## Finding the strain along [001] under uniaxial stress that gives MgZn3O4 (Amm2) its target volume per atom

At which strain along [001] under uniaxial stress does the volume per atom of MgZn3O4 (Amm2) hit 12.977 Å³, within 0.005 Å³? We find out by running CHGNet 0.3.0 calculations in the chgnet package. For this study, runs are limited to 0, +0.75, +1.5 and +2.25 %, with nothing in between.

We start at 0 % and get 12.909 Å³. So far the result is too low. We know that stretching a crystal usually gives it more volume, so that points to +0.75 % as the next setting. It gives 12.941 Å³. A linear estimate from the last two points puts the target near +1.59 %, so we run the closest setting, +1.5 %, and get 12.975 Å³. This one is within tolerance. +1.5 % gives 12.975 Å³ against a target of 12.977 Å³, found in three runs.